# Locating the pressure that gives CoNiRu2Si8 (R3m) a chosen lattice parameter c

Target: a lattice parameter c of 39.23 Å for CoNiRu2Si8 (R3m), within 0.03 Å. The setting varied is pressure, and each run uses PBE in VASP 6.6.1. No settings other than 0, 4, 8 and 12 GPa are available for calculation.

Starting at 0 GPa gives 39.91 Å. 8 GPa is chosen next because the value is too high and pressure usually shortens the lattice parameters. It gives 39.41 Å. The straight line through the two most recent runs meets the target at about 10.9 GPa. At 12 GPa, the nearest setting, the result is 39.21 Å. That meets the target of 39.23 Å within the tolerance, and the search stops after three runs.